This section searches 11 crystals of space group Cm for a band gap of 0.68 eV, with a tolerance of 0.06 eV. We compute the band gap of one candidate after another with PBEsol+D3 in GPAW. The geometries rest on PBE, with which we relax each crystal before the calculations reported here. Each candidate comes with a known mean atomic mass, listed here.

| candidate | mean atomic mass (u) |
|---|---|
| Cs2SnI3BrCl2 | 101.78 |
| Ga3InO6 | 42.00 |
| Al4SbAs3 | 56.81 |
| MgZn2O3 | 33.84 |
| In8AsN7 | 68.22 |
| Zn3CdHg2Se6 | 98.63 |
| AlGaInN3 | 42.26 |
| Al2Ga2P3N | 37.54 |
| In2Te2S | 103.38 |
| MgZn2CdO4 | 41.43 |
| AlGa2InO6 | 37.72 |

The choice of the next candidate follows a trend seen in earlier results for crystals of space group Cm: a higher mean atomic mass mostly comes with a smaller band gap.

The search starts with In8AsN7. Its band gap is 0.00 eV. This result is too low, so we turn to a crystal with a lower mean atomic mass: MgZn2CdO4, whose mean atomic mass is 41.43 u. It gives 0.68 eV. The crystal therefore satisfies the condition, and the search stops here.